The question is which pressure brings the mean nearest-neighbour distance of TiAlBi2O6 (I4/m) to 2.024 Å, within 0.002 Å. Calculations with PET-OMAD-S in UPET 0.3.1 answer it. The set of possible settings is limited to 0, 3, 6 and 12 GPa.

Run one is at 0 GPa. It gives 2.036 Å.

The value so far is too high. It is known that pressure usually brings the atoms closer together. This points to 6 GPa. The run there gave 2.013 Å.

A straight line through the last two runs reaches the target near 3.1 GPa. The nearest available setting is 3 GPa. It gives 2.024 Å.

The result lies within the tolerance. No further runs are needed.